### Finding the biaxial strain in the (001) plane that sets the in-plane stress of Pt2Si (I4/mmm)

Target: an in-plane stress of -3.678 GPa ± 0.300 GPa for Pt2Si (I4/mmm). Setting varied: biaxial strain in the (001) plane. Method: PBEsol in the unnamed plane-wave code. Runs are available only at -1, -0.5, +0.5 and +1 %.

We begin at -0.5 % and obtain -1.827 GPa. The result so far is too high. Since more stretching needs more tensile stress, the next run uses -1 %, which gives -3.710 GPa. The value falls inside the tolerance, and the search ends here. Linear interpolation between the runs places the exact value of -3.678 GPa at about -0.992 %.